### Search for a given density among crystals that contain gold

Among 8 crystals that contain gold, one is sought whose density equals 19.51 g/cm³, to within 0.30 g/cm³. Candidates are calculated one after another with PET-OMat-S, using UPET. The following table lists the candidates together with their mean atomic mass, which is already known.

```
candidate	structure	mean atomic mass (u)
InNiAuPd	P3m1	119.2
Au3Pt4	R3m	195.9
AlAgAu5Sn	R3m	154.8
Fe2Ni3Au3	Pmmm	109.8
LaZnAuSb2	P3m1	129.0
NiCuAuSn	Pmm2	109.5
In2Au3Sb5	R3m	142.9
NaAu5	P6/mmm	168.0
```

For crystals that contain gold, the mean atomic mass and the density have been found to rise together in most cases, which informs the selection of the next candidate.

The search begins with InNiAuPd, for which the calculation gives 11.85 g/cm³. As the result is too low, NaAu5 is chosen next, its mean atomic mass of 168.0 u being higher. It produces 13.23 g/cm³. Because this value is below the target, the next calculation concerns Au3Pt4, whose mean atomic mass is higher, at 195.9 u. It returns 19.71 g/cm³. This crystal thus satisfies the condition of the search, which ends here.